In this search, the setting that changes is the strain along [010] under uniaxial stress, and the goal is a transverse strain of 0.19 % for NbWMo2S8 (Cm), within 0.04 %. All runs use GFN1-xTB in tblite. It helps to keep in mind that the calculations cover just -2.4, -1.2, +1.2 and +2.4 %, and nothing beyond these settings.

The first run, at +1.2 %, gives -0.20 %.

The value so far is too low. Since a crystal that is stretched in one direction usually shrinks across it, the next setting to try is -1.2 %, on the side this points to. It gives 0.20 %.

The value now falls within the accepted range around the target, so the search is complete after two runs.

Between the calculated points, the exact value of 0.19 % would fall at roughly -1.14 %.